In this example, the question is which of 14 crystals of space group P4/nmm has a band gap of 2.59 eV, within 0.20 eV. We calculate the band gap for one candidate at a time, using vdW-DF-cx in SIESTA.

The following table shows the mean atomic mass of each candidate, known in advance.

| candidate | mean atomic mass (u) |
|---|---|
| SrMgF4 | 31.3 |
| BaHBr | 72.7 |
| MgPbO2 | 65.9 |
| BiBrO | 101.6 |
| CuSe | 71.3 |
| AgPt | 151.5 |
| PbIF | 117.7 |
| ZnGeO2 | 42.5 |
| ZrPdPb2 | 153.0 |
| HfSiSe | 95.2 |
| KLiTe | 57.9 |
| CuW | 123.7 |
| BaSrF4 | 50.2 |
| BiClO | 86.8 |

What do earlier results for crystals of space group P4/nmm tell us? Mostly, a higher mean atomic mass goes together with a smaller band gap, and we will let this guide the choice.

1. The first candidate is CuW, and its band gap comes out as 0.00 eV.
2. That falls short, so the next candidate is BaHBr, with a lower mean atomic mass of 72.7 u. Its result is 3.34 eV.
3. Next, we draw a straight line through the last two results. It meets the target near a mean atomic mass of 84.2 u, so we take BiClO, the closest remaining candidate at 86.8 u, and get 2.53 eV.

This is the crystal we were looking for, so the search is finished.